Which of 8 crystals that contain copper has a volume per atom of 14.899 Å³, within 0.500 Å³? The volume per atom is calculated with PBEsol in VASP, one candidate at a time. Below, the known mean atomic mass of each candidate is listed:

```
candidate     structure  mean atomic mass (u)
CuAgHgSnSe4         I-4                   101
Hf2CuAuSi4        P-4m2                    91
CuBiTe2            R-3m                   132
InCu3Rh2O6         C2/m                    51
ZnCu2SnSe2S2        P-4                    67
CoCuAgPd           P3m1                    84
Ni3Cu3Sn2          Pmm2                    76
Cu5PS4Cl2          Amm2                    46
```

In earlier results for crystals that contain copper, crystals with a higher mean atomic mass mostly show a larger volume per atom. That is the rule used here to select candidates.

The first candidate is Hf2CuAuSi4, with a volume per atom of 15.550 Å³. With the value above the target, CoCuAgPd is chosen for its lower mean atomic mass of 84 u. It yields 14.807 Å³. Here the search ends, since this is the crystal we wanted.